For AgPbAs (P4_2/mmc), we search for the pressure that brings the lattice parameter a to 4.849 Å. A result within 0.003 Å counts as a match. The method is PBEsol, and the program is the unnamed code. Only the following settings are possible for the runs: 0, 1.5, 3 and 6 GPa.

We begin with a run at 0 GPa. It gives 4.882 Å.

It is known that pressure usually shortens the lattice parameters. The current value is too high, so the next setting was 1.5 GPa. This run gave 4.863 Å.

A linear estimate from the last two runs gives about 2.6 GPa. The closest setting we have is 3 GPa. The run there gives 4.849 Å.

This is within the tolerance of the target, so the search ends.